We sought the crystal among 9 crystals that contain nitrogen whose minimum direct gap is 0.90 eV, within 0.10 eV. The minimum direct gap was calculated for one candidate at a time with TPSS in VASP 6.6.1. The calculations used structures that had previously been relaxed with PBE. The table below gives the known mean atomic mass for each candidate.

| candidate | mean atomic mass (u) |
|---|---|
| Ta3N5 (Cmcm) | 76.61 |
| MgGeN2 (Pna2_1) | 31.24 |
| Y2ScAlN4 (P4mm) | 38.22 |
| TaNbGa2N4 (P-6m2) | 58.67 |
| SrSnN2 (P4/nmm) | 58.59 |
| Ge3N4 (Fd-3m) | 39.13 |
| Ge3N4 (P31c) | 39.13 |
| Si3N4 (I-43d) | 20.04 |
| Cs2CdFeC6N6 (Fm-3m) | 36.89 |

For crystals that contain nitrogen, earlier results indicate that the minimum direct gap is mostly smaller where the mean atomic mass is higher. The choice of candidates follows this trend.

For the first candidate, Ge3N4 (Fd-3m), the minimum direct gap came out as 1.91 eV. With the result above the target, we turned to SrSnN2, whose mean atomic mass of 58.59 u is higher. It yielded 0.85 eV. It is therefore the crystal that was looked for. The search required two runs.